Among 14 crystals of space group P2_1/m, we look for one whose band gap comes to 2.73 eV, allowing 0.30 eV. The band gap is obtained with mBJ in VASP, candidate by candidate. Before these calculations, all structures were relaxed with PBEsol.

The table below lists the mean atomic mass of each candidate, which is already known.

```
candidate,mean atomic mass (u)
LaYO3,55.16
KIO3,42.80
SbAs,98.34
MgGe3O4,38.27
Y2Si2O7,31.45
SnPbTeS,121.39
GeSnO4,42.56
Mn2SO,39.48
GeSn2N4,52.30
NaHO,13.33
Ge2SiN4,32.77
RbSO2F,33.70
LaAlO3,42.78
HfSi2N4,41.53
```

Among crystals of space group P2_1/m, a higher mean atomic mass has mostly gone together with a smaller band gap in earlier results, and the search makes use of this. The search starts with SbAs. Its band gap is 0.00 eV. Since the value falls short of the target, the search moves to GeSn2N4, whose mean atomic mass of 52.30 u is lower. Its result is 1.73 eV. The linear estimate from the last two results is a mean atomic mass of about 25.69 u. Closest to this among those left is Y2Si2O7 at 31.45 u, giving 7.26 eV. A straight line through the last two results puts the target at a mean atomic mass of about 48.53 u. Of the crystals left, KIO3 comes nearest, at 42.80 u, and gives 3.80 eV. No further candidate remains whose mean atomic mass lies between 42.80 u and 52.30 u, the range in which the results so far and the rule of the search locate a crystal with 2.73 eV. The best approach to it was made by GeSn2N4, at 1.73 eV, and the search is concluded.